### Crystals of three elements screened for a prescribed band gap

From a set of 12 crystals of three elements, a crystal with a band gap of 0.94 eV, allowing a deviation of 0.07 eV, is to be found. Each candidate is calculated individually in Quantum ESPRESSO 7.5 at the PBE+D3(BJ) level. The crystal structures used here had been relaxed beforehand with PBEsol. The following table gives the known mean atomic mass of every candidate.

| candidate | structure | mean atomic mass (u) |
|---|---|---|
| Si2GeC | Pm | 35 |
| Cd2AsBr | P3m1 | 95 |
| Ge2SiN4 | I-42d | 33 |
| Hg3Se2S | Imm2 | 132 |
| CdHgS2 | R3m | 94 |
| AlCuTe2 | I-42d | 86 |
| AlIn3O6 | R3 | 47 |
| Al2GaP3 | P3m1 | 36 |
| GeSnO4 | P2_1/c | 43 |
| CaZn5O6 | R3 | 39 |
| Hg8Se3S5 | P3m1 | 125 |
| Ba2PCl | R-3m | 85 |

Among crystals of three elements, earlier results show that the band gap is mostly smaller where the mean atomic mass is higher. The candidates are chosen with this in mind. The calculation of CdHgS2 is carried out first and gives 0.16 eV. This result is below the target, so a crystal with a lower mean atomic mass is taken next: GeSnO4, whose mean atomic mass is 43 u. It gives 0.97 eV. The target is thereby met within the tolerance, and this crystal is taken as the one looked for.